Sought: a crystal, out of 9 crystals that contain tin, whose minimum direct gap is within 0.04 eV of 0.52 eV. Method: optB88-vdW. Program: VASP. One candidate per run. The crystal structures were relaxed beforehand with PBE+D3(BJ).

The following table gives the mean atomic mass, known beforehand, for every candidate.

| candidate | structure | mean atomic mass (u) |
|---|---|---|
| PtSnS4 | C2/m | 73.7 |
| PtSnS4 | P2/m | 73.7 |
| SnS2 | I-42d | 60.9 |
| ZnSnO2 | P4mm | 54.0 |
| SnSeS | Pmn2_1 | 76.6 |
| Sn4Se5S3 | P3m1 | 80.5 |
| Sn3SeS5 | P3m1 | 66.2 |
| PtSnSe2S2 | Pm | 89.3 |
| Sn2SeS3 | P3m1 | 68.8 |

In earlier results for crystals that contain tin, mean atomic mass and minimum direct gap mostly move in opposite directions, with a higher mean atomic mass corresponding to a smaller minimum direct gap. Candidates are chosen accordingly. The search begins with ZnSnO2, for which the calculated minimum direct gap is 1.87 eV. Above target, so the next choice is PtSnSe2S2, with a higher mean atomic mass of 89.3 u. It yields 0.54 eV. This meets the target within the tolerance, and the search among the crystals ends here.